# Setting the strain along [110] under uniaxial stress for a target uniaxial stress in MgZnCl4 (P-4m2)

We look for the strain along [110] under uniaxial stress that gives MgZnCl4 (P-4m2) a uniaxial stress of −0.212 GPa, within 0.020 GPa, using PET-MAD-S 1.6+D3(BJ) calculations in UPET. The available runs cover -2, -1, +1 and +2 % and nothing in between.

The first run, at +1 %, gives 0.121 GPa. The value so far is too high. Since more stretching needs more tensile stress, the next setting to try is −2 %, which gives −0.208 GPa. This lies close enough to the target to end the search.